For Ta5Ge3 (I4/mcm), the question is which biaxial strain in the (001) plane gives a mean nearest-neighbour distance of 2.6713 Å within 0.0020 Å. It is answered with PBE calculations, run in VASP 6.6.1. The choice is limited to -0.75, 0, +0.75 and +1.5 %, since these are the only settings at which runs can be made.

The search starts at 0 %, with a result of 2.6502 Å. It is known that stretching a crystal usually moves its atoms apart. As the value obtained so far is too low, the search moves to +1.5 %, and the result there is 2.6701 Å. The result lies within the tolerance, and the search stops here.